Screening films that contain phosphorus for a target minimum direct gap

Calculations with PBE, performed in CP2K 2026.2 for one candidate at a time, are used to find which of 16 films that contain phosphorus has a minimum direct gap of 1.191 eV to within 0.050 eV. For each candidate, the mean nearest-neighbour distance is available from earlier calculations. The values are as follows.

| candidate | crystal structure | film | mean nearest-neighbour distance (Å) |
|---|---|---|---|
| GaInAsP(11-20) | R3m | 6.2 Å | 2.4735 |
| Al6AsP4N(100) | – | 8 Å, N at the surface | 2.2040 |
| Al2PN(11-20) | P3m1 | 5.2 Å | 1.9726 |
| Al2GaAs2P(11-20) | P3m1 | 4.0 Å | 2.3709 |
| Al3AsP2(100) | – | 8 Å, As at the surface | 2.3643 |
| AlBPN(11-20) | P3m1 | 7.9 Å | 1.7175 |
| AlP(110) | zinc blende | 15.6 Å | 2.3644 |
| BP(110) | zinc blende | 7.9 Å | 1.9305 |
| AlGa2AsPN(010) | – | 7 Å, As at the surface | 2.0616 |
| Al2AsP(11-20) | R3m | 5.9 Å | 2.3864 |
| In2SbP(110) | – | 8 Å, Sb at the surface | 2.6002 |
| InBP2(11-20) | R3m | 7.3 Å | 2.0972 |
| Al2GaP2N(100) | I-4m2 | 3.7 Å | 2.0781 |
| GaIn2As2P(11-20) | P3m1 | 6.3 Å | 2.5245 |
| YPbPSe(110) | P4/mmm | 5.9 Å | 2.8055 |
| In3SbAsP(010) | Imm2 | 6.6 Å | 2.6757 |

For films that contain phosphorus, earlier results indicate that the minimum direct gap is mostly smaller where the mean nearest-neighbour distance is larger. This trend is used to choose the next candidate.

The search begins with InBP2(11-20), which gives 0.745 eV. Since the result is too low, the search moves to a smaller mean nearest-neighbour distance. The candidate BP(110), whose mean nearest-neighbour distance is 1.9305 Å, gives 1.201 eV. Accordingly, this is the crystal sought, and the search is concluded.